# Search over biaxial strain in the (001) plane for a set maximum zone-centre phonon frequency without LO shift of TaNbP2 (Imm2)

Goal for TaNbP2 (Imm2): find the biaxial strain in the (001) plane that gives a maximum zone-centre phonon frequency without LO shift of 390.44 cm⁻¹, to within 0.50 cm⁻¹. Runs are done in GPAW at the PBEsol level. The available settings are 0, +1, +2 and +3 %, and no others can be run.

Beginning with 0 %, the value comes out at 400.32 cm⁻¹. First run used the outermost setting, and the value was too high. That leaves settings on one side only. Next: +2 %, which gives 393.73 cm⁻¹. Drawing a straight line through the two latest results points to roughly +3.0 %. At +3 %, the nearest setting, the value is 390.56 cm⁻¹. Target reached, and the search ends after three runs.